**Setting the gap between filled and empty levels of BN (P6_3/mmc) through the share of B replaced by Ga**

Here is the question. At which share of B replaced by Ga does the gap between filled and empty levels of BN (P6_3/mmc) reach 4.3 eV, within 0.1 eV? We answer it with r2SCAN calculations in the unnamed plane-wave code. One point on the geometry. The structures come from an earlier relaxation with r2SCAN+rVV10. The catch is that runs exist for 0, 3.12, 5.56 and 12.5 % and for nothing in between.

At 5.56 %, the first run gives 4.1 eV.

Too low. With only one point, the direction is unclear. A second run at 3.12 % gives 4.3 eV. That result falls inside the tolerance. The search ends here, with two runs in total.